Among 13 films with (0001) faces, one with a surface energy of 3.80 J/m², within 0.10 J/m², is to be found. Candidates are calculated one at a time with PBEsol in VASP 6.6.1.

Values of mean nearest-neighbour distance from earlier calculations are given for each candidate in the table below.

| candidate | crystal structure | film | mean nearest-neighbour distance (Å) |
|---|---|---|---|
| CrSi2(0001) | P6_422 | 8.4 Å | 2.3768 |
| Mn3Ge(0001) | P6_3/mmc | 4.1 Å | 2.3544 |
| Nb2WMo2(0001) | R-3m | 9.2 Å | 2.6185 |
| AgAu2(0001) | CdI2 type | 7.0 Å | 2.8628 |
| Zr(0001) | hcp | 10.2 Å | 3.0252 |
| Li3Bi(0001) | P6_3/mmc | 8.5 Å | 2.7056 |
| NbSi2(0001) | P6_422 | 8.8 Å | 2.5630 |
| WMo3(0001) | R-3m | 5.4 Å | 2.5207 |
| HgSn3(0001) | P6_3/mmc | 11.0 Å | 3.2378 |
| In(0001) | P6_3/mmc | 5.4 Å | 3.3024 |
| NaBi3(0001) | P6_3/mmc | 8.4 Å | 3.3692 |
| WPb2(0001) | P6_222 | 5.0 Å | 2.7940 |
| ReW3(0001) | R-3m | 4.5 Å | 2.4943 |

The choice was guided by earlier results for films with (0001) faces: where the mean nearest-neighbour distance is larger, the surface energy is mostly lower.

The first candidate is Zr(0001), with a surface energy of 1.78 J/m².

To bring the result up, ReW3(0001) is calculated next, with a smaller mean nearest-neighbour distance of 2.4943 Å. It gives 3.80 J/m².

This crystal matches the target, so the search is stopped. Total: two runs.